Target: change in volume per atom of Zr2NO (R-3m) equal to −3.94 %, tolerance 0.10 %. Variable: pressure. Method: PBEsol. Program: VASP 6.6.1. Runs are available only at the following settings: 2.5, 5, 7.5 and 10 GPa.

At 2.5 GPa, the calculated value is −1.06 %. Run 1 was made at an extreme setting, and its result was too high. The search therefore continues on one side only, with 5 GPa. Result: −2.07 %.

A straight line through the two most recent results crosses the target at approximately 9.6 GPa. Calculated at 10 GPa: −3.90 %. This is within the tolerance, and the search ends.